# On the strain along [110] under uniaxial stress needed for a given density in TaMoC2 (P4/mmm)

Which strain along [110] under uniaxial stress gives TaMoC2 (P4/mmm) a density of 11.691 g/cm³, within 0.020 g/cm³, is determined here by calculations with PBE in the unnamed code. Runs could be performed at -2, -1, 0, +1 and +2 % and at no other settings.

The search begins at +1 %, which gives 11.467 g/cm³. The value so far was too low. Since stretching a crystal usually lowers its density, the next run moved to 0 %, which gave 11.543 g/cm³. Drawing a straight line through the last two results puts the target near -1.9 %, so the next run is at -2 %, the closest setting available. It gives 11.692 g/cm³. The result falls within the tolerance, which concluded the search.